## Finding the biaxial strain in the (100) plane that gives FeCoNi2 (Pmm2) the wanted strain normal to the plane

The goal is a strain normal to the plane of 1.426 % for FeCoNi2 (Pmm2), within 0.300 %. We change the biaxial strain in the (100) plane and calculate the strain normal to the plane with PBEsol, using VASP. Pick the setting from this list: -2.4, -1.2, +1.2 and +2.4 %. Other values cannot be run.

At -2.4 %, the first run gives 2.783 %. So far the result is too high. We use a known fact here: a crystal that is stretched in a plane usually gets thinner across it. This points to +1.2 %, which gives -1.435 %. A straight line through the last two points crosses the target near -1.2 %. The closest setting we can run is -1.2 %. It gives 1.430 %. This is close enough to 1.426 %. We stop after three runs.

The following table gives each run from the steps above, in the order they were made.

```
strain (%)  normal strain (%)
-2.4                    2.783
1.2                    -1.435
-1.2                    1.430
```